### Selecting among crystals that contain indium by elastic constant C44

Among 10 crystals that contain indium, we want the one whose elastic constant C44 lies within 2.0 GPa of 36.3 GPa. We calculate the elastic constant C44 for one candidate at a time with SevenNet-0, using SevenNet.

For each candidate we already have the formation energy from previous calculations, as listed here:

| candidate | formation energy (eV/atom) |
|---|---|
| AlGaIn2S6 (P-6m2) | -0.616 |
| Sc3InO6 (R3) | -3.064 |
| YInN2 (P3m1) | -0.739 |
| In2Co (I4/mcm) | -0.013 |
| HfMnIn2Si2 (P-3m1) | 0.107 |
| InAu2Pd (I-4m2) | -0.287 |
| AlInO3 (R3c) | -2.255 |
| ScInN2 (P4/nmm) | -0.829 |
| GaInS3 (P6_3/mmc) | -0.493 |
| ScAlIn2O6 (R3) | -2.398 |

Among crystals that contain indium, a higher formation energy has mostly gone with a lower elastic constant C44 in earlier results, and this guides which candidate to try next.

1. The first candidate is In2Co, and its elastic constant C44 comes out at 17.2 GPa.
2. That is below the target, so the next candidate should have a lower formation energy: YInN2, whose formation energy is -0.739 eV/atom. It gives 40.2 GPa.
3. The last two results, joined by a straight line, indicate a formation energy of about -0.616 eV/atom. The next candidate is therefore AlGaIn2S6, whose formation energy of -0.616 eV/atom is closest, and the calculation gives 30.4 GPa.

Where this leaves us: the wanted crystal should have a formation energy no lower than -0.739 eV/atom and no higher than -0.616 eV/atom. No candidate left untried meets that condition, so the search is closed after three runs. The best result was 40.2 GPa, obtained for YInN2.